# Which biaxial strain in the (001) plane gives LiCrRu2 (Heusler) the wanted density

Runs with PBE in SIESTA were used to locate the biaxial strain in the (001) plane at which the density of LiCrRu2 (Heusler) equals 8.690 g/cm³ to within 0.009 g/cm³. Only -1, -0.5, 0, +0.5 and +1 % are available as settings for the runs.

The first run is at 0 % and gives 8.755 g/cm³. So far the value is too high. The next setting follows from the fact that stretching a crystal usually lowers its density, which points to +0.5 %. Its result is 8.706 g/cm³.

Still short of the target, though moving the right way. A run further on at +1 % gives 8.663 g/cm³. The target of 8.690 g/cm³ lies between the results for the neighbouring settings +0.5 % and +1 %, but neither is within the tolerance. The closer one is +0.5 %, at 8.706 g/cm³. A straight line between the two results reaches the target at about +0.69 %.